Runs with PBEsol in SIESTA 5.4.2 are made on 11 point defects in crystals that contain selenium, one candidate at a time, to find one with a maximum gap near the Fermi level of 0.424 eV to within 0.050 eV. From earlier work, the distance to the site's neighbours of each candidate is as follows.

```
candidate    crystal structure                                             defect  mean distance to neighbours (Å)
Zn6SeS5                   P3m1                         Br-doped, cell of 36 atoms                             2.63
Ge2Sn2Te3Se                 Cm                                           8.33% Br                             3.13
Cd2SeS                    P3m1                                           11.1% Cl                             2.75
Mg3Zn4Se4S3               Imm2                                            12.5% P                             2.35
CdHg6Te5Se2                R3m                                             20% Sb                             2.79
Cu3PSe4                 Pmn2_1                         Si-doped, cell of 32 atoms                             2.32
Zn2SeS                   P-4m2  12.5% Al, +0.5% biaxial strain in the (001) plane                             2.42
GeSnSe2S2                    –                                      25% Ga, sheet                             2.57
Cd2TeSe                  P-4m2                          P-doped, cell of 32 atoms                             2.49
Zn2Cd2TeSe3               P3m1                                           12.5% Al                             2.53
Zn4SeS3                   P3m1                                           16.7% As                             2.48
```

As a guide: in earlier results for point defects in crystals that contain selenium, a larger distance to the site's neighbours usually came with a smaller maximum gap near the Fermi level.

The first candidate is Zn2Cd2TeSe3 with 12.5% Al, and its maximum gap near the Fermi level comes out as 0.490 eV.

Above target, hence a candidate with a larger distance to the site's neighbours: GeSnSe2S2 with 25% Ga, with 2.57 Å, giving 0.389 eV.

This is the crystal we were looking for, so the search stops here.